## Choice of biaxial strain in the (11-20) plane for a target density in NaLiTaNbO6 (R3)

For NaLiTaNbO6 (R3), the density is to be brought to 6.099 g/cm³, within 0.030 g/cm³, by choice of biaxial strain in the (11-20) plane. Each run is a calculation with PET-OMAD-S in UPET. Only the following settings are available for calculation: -3, -1.5, 0, +1.5 and +3 %.

A first calculation at 0 % returns 5.838 g/cm³. With the value too low, the next setting is chosen on the side indicated by physics: stretching a crystal usually lowers its density. This gives −3 %, with the result 6.095 g/cm³. This meets the target 6.099 g/cm³ within the tolerance. The search ends, having taken two runs.